## Finding the share of Mo replaced by Hf that gives TiTa3Mo4 (Cmm2) the wanted lattice parameter a

The question for TiTa3Mo4 (Cmm2) is which share of Mo replaced by Hf puts its lattice parameter a at 3.2104 Å, allowing 0.0010 Å either way. We find out with PBEsol calculations in VASP. The settings available for the runs were 0, 6.25, 12.5 and 25 %, and no others.

Starting with 12.5 %, we get 3.1988 Å. That is too low, and one run does not tell us which way to go, so a second run follows at 6.25 %. It gives 3.1925 Å.

Going by a straight line through the last two runs, the target lies at about 24.0 %. So the next run is at 25 %, the nearest possible setting, which gives 3.2106 Å. That is close enough to the target of 3.2104 Å, and the search stops after three runs.